**On the biaxial strain in the (100) plane required for a given mean nearest-neighbour distance of HfNb2Pb3O9 (Cmmm)**

For HfNb2Pb3O9 (Cmmm), the biaxial strain in the (100) plane is sought at which the mean nearest-neighbour distance equals 2.1856 Å within a tolerance of 0.0007 Å. The calculations are done with PET-MAD-S 1.6 in UPET 0.3.1. A run may be performed at each of the settings -1, 0, +1 and +2 %, but at no other setting.

At 0 %, the first calculation yields 2.1962 Å. The current value is too high. It is known that stretching a crystal usually moves its atoms apart, so the search continues with -1 %, which yields 2.1859 Å. The result agrees with the target of 2.1856 Å within the tolerance, so the search is complete after two runs.